**Screening crystals of space group P-3m1 that contain palladium for a set value of elastic constant C12**

Candidates from a set of 9 crystals of space group P-3m1 that contain palladium are calculated in turn, with r2SCAN in the unnamed plane-wave code, until one has an elastic constant C12 within 4 GPa of 108 GPa. The table lists the volume per atom of each candidate, taken from earlier calculations.

```
candidate	volume per atom (Å³)
Rb2PdC2	26.5
CuPdSn2	19.3
AgPdSn2	21.5
NiPdSn2	18.5
K2PdC2	23.8
Na2PdC2	17.9
Cs2PdC2	29.5
InAuPd2	17.3
PdPtSn2	20.2
```

Earlier results for crystals of space group P-3m1 that contain palladium show that those with a larger volume per atom mostly have a lower elastic constant C12. This guides the choice. The calculation for Rb2PdC2, the first candidate, yields 18 GPa. To raise the value, a candidate with a smaller volume per atom is taken: NiPdSn2, at 18.5 Å³. The result is 108 GPa. The result matches the target of 108 GPa within the tolerance. This crystal is the one looked for.